To find a crystal with a formation energy of -3.2431 eV/atom, within 0.1000 eV/atom, among 9 crystals of space group P-1, the candidates are calculated successively with PBEsol in VASP 6.6.1. The table below lists the volume per atom of each candidate, taken from earlier calculations.

```
candidate     volume per atom (Å³)
Zr7P4O8                       15.8
YNbO4                         12.2
MnP4                          14.2
Sb4S5O5                       21.9
MnAs4                         17.8
TiTa2NbO8                     11.4
Y4Al2Si4SnPb                  20.9
CuH2SO5                        9.9
Rb4SiO4                       19.8
```

For crystals of space group P-1, earlier results suggest that a larger volume per atom usually accompanies a higher formation energy, and the candidates are chosen with this in mind.

1. Rb4SiO4 is calculated first and gives -2.0378 eV/atom.
2. To lower the result, the search moves to a smaller volume per atom, selecting Zr7P4O8 (15.8 Å³). The value obtained is -2.4030 eV/atom.
3. Being too high, this value points to a crystal with a smaller volume per atom. YNbO4, with 12.2 Å³, is calculated next and gives -3.2605 eV/atom.

This crystal is therefore the one sought, and the search ends.